**Band gap among crystals that contain selenium**

Which of 13 crystals that contain selenium has a band gap of 1.7 eV, within a tolerance of 0.1 eV? To answer this, the band gap is computed for each candidate in turn with HSE06 in the unnamed code. For all candidates, the mean atomic mass is available beforehand and appears in the table that follows.

```
candidate    structure  mean atomic mass (u)
HgCdSe2             Cm                 117.7
KInSe2            R-3m                  78.0
Sn4Se5S3            Cm                  80.5
Sn2SeS3           R-3m                  68.8
Cu4SeC4S3N4        R3m                  33.3
In2Ag2TeSe3         C2                 101.2
In2CuAgSe4         I-4                  89.6
ZnGaAgSe3           Cm                  80.0
GaCuSeS             Cc                  61.1
SrAlGaSe4       P4/nbm                  71.5
ZnBiAsSe           R3m                 107.1
AlCu2BSe4          I-4                  60.1
GeSn2TeSe3          Cm                  96.4
```

The choice of candidates rests on earlier findings for crystals that contain selenium, according to which their mean atomic masses and band gaps mostly vary in opposite directions.

For ZnGaAgSe3, the first candidate, the band gap is found to be 1.1 eV. The value lies below the target. The next candidate is therefore Sn2SeS3, with a lower mean atomic mass of 68.8 u, and its calculation yields 1.6 eV. With this value the search is complete, as this crystal meets the requirement.